Question: which of 11 crystals of three elements has a longitudinal speed of sound of 4.02 km/s, within 0.10 km/s? The longitudinal speed of sound is calculated one candidate at a time with PET-OMat-S in UPET.

The table lists the volume per atom of each candidate, taken from earlier calculations.

| candidate | structure | volume per atom (Å³) |
|---|---|---|
| Hf2NiCu | Amm2 | 16.644 |
| V3Fe3Co2 | P-4m2 | 11.843 |
| TiIrGe2 | Pmn2_1 | 16.443 |
| NiHS2 | Cmcm | 14.332 |
| Zr3WO8 | P-4m2 | 11.228 |
| HfV3O8 | C2/m | 10.899 |
| Hf2ZnC | P6_3/mmc | 16.542 |
| VWO4 | Pnc2 | 11.425 |
| FeCoB2 | Pmma | 7.862 |
| GaB3Sb4 | Amm2 | 21.108 |
| ZrNbCu2 | Amm2 | 16.308 |

Earlier results for crystals of three elements show that those with a larger volume per atom mostly have a lower longitudinal speed of sound. This guides the choice of the next candidate.

Starting with Zr3WO8: 6.55 km/s.

Too high, so a crystal with a larger volume per atom is next: Hf2NiCu (volume per atom 16.644 Å³). It gives 3.97 km/s.

The result is close enough to 4.02 km/s, and the search ends with this crystal.